Our aim is to find the share of Na replaced by Li at which Na3Sb (P6_3/mmc) has a formation energy of -0.633 eV/atom, within 0.010 eV/atom. To this end we carry out a series of PBEsol calculations in GPAW. The calculations, however, can be carried out only at 0, 33.3, 50, 83.3 and 100 %, so any answer has to come from among these settings.

The first run, at 0 %, gives -0.428 eV/atom. The first run was made at one end of the range of settings, and its value came out too high. Only settings on one side of it are left to try, so we turn next to 33.3 %, which gives -0.444 eV/atom. The direction was right and the step too short, so we continue to 50 % and find -0.475 eV/atom. That step moved the right way yet fell short, so the next run is at 83.3 %, further along, and it yields -0.586 eV/atom. The straight line through the two most recent runs crosses the target at about 97 %. Taking the closest available setting, 100 %, we find -0.636 eV/atom. That falls within the tolerance, so no further runs are needed, and the search is complete after five runs.